# Crystals that contain tin: screening by mean nearest-neighbour distance

This record asks which of 11 crystals that contain tin has a mean nearest-neighbour distance of 1.899 Å, to within 0.010 Å. The mean nearest-neighbour distance is calculated for one candidate at a time with rigid-ion Morse in LAMMPS. The mean atomic mass of each candidate is already known and is listed below.

| candidate | structure | mean atomic mass (u) |
|---|---|---|
| SrCaZrSnO6 | P4/mmm | 43.36 |
| SrSnO3 | cubic perovskite | 50.87 |
| Sr4GeSnO8 | C2/m | 47.84 |
| Ti2SiSnO8 | Pmmm | 30.88 |
| Mg3ZnSi2Sn2O12 | R3 | 31.19 |
| Ba2SrSn3O9 | P-3m1 | 57.49 |
| MgZnGeSnO6 | R3 | 37.70 |
| ZnSn2O5 | Cmcm | 47.85 |
| Sr2TiSnO6 | P4/mmm | 43.78 |
| TiGe4SnO12 | C2 | 36.06 |
| GeSn3O8 | C222 | 46.40 |

Earlier results for crystals that contain tin show that those with a higher mean atomic mass mostly have a larger mean nearest-neighbour distance, and this guided the choice of candidates.

Starting with Sr2TiSnO6, the calculated mean nearest-neighbour distance is 2.137 Å. Too high. Moving to a lower mean atomic mass, the search takes Mg3ZnSi2Sn2O12, at 31.19 u, which returns 1.895 Å. This crystal is therefore the one sought, and the search ends here.